We look for a crystal among 15 crystals that contain magnesium with a formation energy of -2.796 eV/atom. A result within 0.100 eV/atom counts. Each candidate is calculated on its own with PBE in VASP 6.6.1.

Below is the volume per atom of each candidate. These numbers are from earlier calculations.

```
candidate,volume per atom (Å³)
MgSnBi2O6 (Cm),14.4
Ca3MgSi2 (Pn-3m),28.7
Mg2CdPI2Cl (P4/mmm),27.0
Mg4Hg3O7 (R-3m),11.8
Mg2CdHg3O6 (P3m1),13.0
MgZnCd2Sn4O12 (R3),12.7
MgO (rock salt),9.6
La4MgMn (F-43m),30.9
Mg2ZnCdTe4 (R3m),33.6
Mg4NiCu (P6_222),17.6
Mg4Cu3AuSn4 (P-43m),21.0
Sr3Mg2Ni8Sn (C2/m),18.9
MgHfTa2O8 (P2),11.8
Mg2Zn (P-62m),19.7
Mg3TiNi2 (Fd-3m),16.3
```

For crystals that contain magnesium, earlier results show that the volume per atom and the formation energy mostly rise together. So a larger volume per atom points to a higher formation energy. I chose candidates with this in mind. For Mg4NiCu, the first candidate, we get -0.152 eV/atom. This is too high. So we pick a crystal with a smaller volume per atom: MgO, with 9.6 Å³. It gives -2.731 eV/atom. This is within the tolerance. So this crystal is the one, found after two runs.